# WSi2 (I4/mmm): adjusting the shear strain between [001] and [100] to reach a set mean nearest-neighbour distance

Problem: at which shear strain between [001] and [100] does the mean nearest-neighbour distance of WSi2 (I4/mmm) reach 2.568 Å, within 0.001 Å? We answer this with PBEsol calculations in Quantum ESPRESSO. Calculations are available only at the following settings: 0, +1.8, +3.6 and +5.4 %.

Starting at 0 %, the calculation yields 2.595 Å.

Here the first result is too high, and it came from an extreme setting. That leaves settings on one side only. Taking +1.8 % next, we obtain 2.591 Å.

That step went the right way but not far enough, so the next run is at +3.6 %, further on. It gives 2.582 Å.

Fitting a straight line to the last two results puts the target at roughly +6.4 %. Running at +5.4 %, the nearest setting, gives 2.568 Å.

That value lies close enough to the target of 2.568 Å, and the search stops after four runs.